Among 13 crystals that contain zirconium, a crystal with a minimum direct gap of 5.738 eV, within 0.200 eV, is sought. Candidates are calculated one after another with HSE06@PBE, using GPAW. Prior to these calculations, the structures had been relaxed with PBEsol.

The mean atomic mass is already known for each candidate and is listed in the following table.

| candidate | mean atomic mass (u) |
|---|---|
| Zr2GeO6 (C222) | 39.01 |
| ZrS2 (P4_2/nmc) | 51.78 |
| ZrNF (half-Heusler) | 41.41 |
| Zr2N2O (C2/m) | 45.29 |
| LiZr2SbO6 (C2/m) | 40.71 |
| KYZr2O6 (P4/mmm) | 40.64 |
| Sr2Zr7O16 (R-3) | 42.79 |
| Zr3HfS8 (P-43m) | 59.05 |
| ZrPtSi (half-Heusler) | 104.80 |
| ZrO2 (fluorite) | 41.07 |
| ZrHf4O10 (C2/m) | 64.34 |
| Zr3HfS8 (Pmm2) | 59.05 |
| Mg2ZrHfO6 (P4/mmm) | 41.43 |

Earlier results show a trend for crystals that contain zirconium: those with a higher mean atomic mass mostly have a smaller minimum direct gap. Candidates are chosen with this in mind.

Beginning with ZrNF, the calculation yields a minimum direct gap of 5.474 eV.

This is below the target, so a crystal with a lower mean atomic mass is taken next. The choice is Zr2GeO6, whose mean atomic mass is 39.01 u, and it gives 6.346 eV.

To bring the result down, a candidate with a higher mean atomic mass is needed. The next calculation is for ZrO2, with a mean atomic mass of 41.07 u, and gives 5.740 eV.

The result matches the target of 5.738 eV within the tolerance, so this crystal is the one sought, found after three runs.